Finding the biaxial strain in the (001) plane that gives In6AsP5 (C222) a chosen band gap

This section searches for the biaxial strain in the (001) plane that gives In6AsP5 (C222) a band gap of 0.60 eV, within 0.02 eV, using r2SCAN in VASP. The available settings are -2.4, -1.2, 0, +1.2 and +2.4 %. Calculations at any other setting cannot be requested.

Our first setting is 0 %. The result is 0.87 eV. Since the result is too high and a single point says nothing about the direction, we add a run at +2.4 %, which gives 0.59 eV. This meets the target within the tolerance, and the search is complete after two runs. An interpolation between the runs puts the exact value of 0.60 eV at about +2.31 %.